The share of Si replaced by Sn giving SiGe (wurtzite) a lattice parameter a of 4.0457 Å (within 0.0200 Å) is sought. Each run uses r2SCAN in the unnamed plane-wave code. Runs are available only at 0, 33.3, 66.7, 83.3 and 100 %.

Run 1, at 0 %: 3.9043 Å.

Result of the first run is below the target. That run already sat at the limit of the range, so the search can only move one way. 66.7 % gives 4.1711 Å.

From a linear fit to the last two runs, target near 35 %. Closest setting 33.3 % gives 4.0320 Å.

That meets the tolerance. No further runs needed.